Among 9 crystals of space group Pmm2 that contain phosphorus, a crystal is sought whose Debye temperature is 342 K, within 5 K. Each candidate is calculated in turn with PBE, using GPAW.

Values of mean nearest-neighbour distance from prior calculations are available for all candidates:

```
candidate,mean nearest-neighbour distance (Å)
AlInSbP,2.547
AlInAsP,2.476
AlGaSbP,2.494
Al2In2As3P,2.498
ZnSnAsP,2.466
Al4SbAsP2,2.454
Al4As3P,2.438
Ga4As3P,2.452
AlGaBiP,2.525
```

Among crystals of space group Pmm2 that contain phosphorus, a larger mean nearest-neighbour distance has in earlier results mostly gone with a lower Debye temperature. The search makes use of this. For the first candidate, Al4As3P, the Debye temperature is found to be 413 K. As the value is above the target, AlGaSbP is tried next, having a larger mean nearest-neighbour distance (2.494 Å). It yields 336 K. Since the result is too low, ZnSnAsP is chosen next for its smaller mean nearest-neighbour distance of 2.466 Å. The result is 302 K. With ZnSnAsP, the value moved the wrong way, despite the guide. The mean nearest-neighbour distance does not account for everything, and further candidates are calculated. As the value is below the target, Ga4As3P is tried next, having a smaller mean nearest-neighbour distance (2.452 Å). It yields 343 K. This crystal is the one sought, and the search ends here.